We want to know the pressure at which MnB (Pnma) has a lattice parameter b of 2.9493 Å, to within 0.0007 Å. The runs below were done with PBEsol in VASP 6.6.1. Keep in mind that runs exist for 0, 1.5, 3 and 4.5 GPa only.

The first run, at 0 GPa, gives 2.9627 Å. At this point the result is too high. It is known that pressure usually shortens the lattice parameters. The search therefore continues with 1.5 GPa, and the value becomes 2.9582 Å. Drawing a straight line through the last two results, we expect the target at about 4.5 GPa. The run at 4.5 GPa, the nearest setting we can use, gives 2.9495 Å. This is within the tolerance, so the search stops here.